# Matching a wanted formation energy within a set of crystals of space group I-4

The aim is to find, among 13 crystals of space group I-4, a crystal whose formation energy is -0.481 eV/atom to within 0.060 eV/atom. Candidates are calculated one after another using PBEsol in VASP 6.6.1.

The volume per atom of each candidate is known from earlier calculations and is listed below.

| candidate | volume per atom (Å³) |
|---|---|
| ZnAu2GeTe4 | 29.28 |
| MgCdGe2As4 | 24.82 |
| BSbO4 | 13.19 |
| VAlTe4 | 31.00 |
| CaZrHfPbO6 | 13.29 |
| Ga4Ge2SeS | 22.75 |
| Hg2GeSnAs4 | 26.69 |
| NaLaAu4O8 | 13.39 |
| CdAg2SiSe4 | 25.03 |
| ZnAl2Te4 | 29.96 |
| Al5SbP4 | 21.95 |
| ZnGa2Se4 | 23.52 |
| NaH2N | 12.20 |

For crystals of space group I-4, previous results indicate that the formation energy is mostly higher where the volume per atom is larger. The choice of candidates is guided accordingly.

Calculation begins with ZnAu2GeTe4, which gives -0.089 eV/atom. Being too high, the last result points to a smaller volume per atom. Hg2GeSnAs4, with 26.69 Å³, is calculated next and gives 0.021 eV/atom. The result for Hg2GeSnAs4 moved away from the target, contrary to the rule of thumb, so volume per atom is not all that matters. The search continues. Since the value exceeds the target, the next candidate has a smaller volume per atom. This is Ga4Ge2SeS (22.75 Å³), which yields -0.282 eV/atom. The straight line through the two most recent results reaches the target near a volume per atom of 20.16 Å³. Al5SbP4, with 21.95 Å³, is the closest candidate left. Its result is -0.456 eV/atom. Since the value is sufficiently close to the target of -0.481 eV/atom, this is the crystal that was being looked for. The search required four runs.